# Which strain along [001] under uniaxial stress brings the uniaxial stress of WSi2 (I4/mmm) to a set value?

You vary the strain along [001] under uniaxial stress for WSi2 (I4/mmm) until its uniaxial stress comes to -9.084 GPa within 0.900 GPa. The calculations run in UPET 0.3.1 with PET-OMat-S. You can run the calculation only at -2, -1, +1 and +2 %.

Run one uses +2 % and returns 8.089 GPa.
The current value is too high. From physics we know that more stretching needs more tensile stress, so -1 % is the sensible next choice. It yields -4.614 GPa.
A straight line through the last two runs reaches the target at about -2.1 %. The nearest available setting is -2 %, which gives -9.489 GPa.
This lies within the tolerance, so the search stops.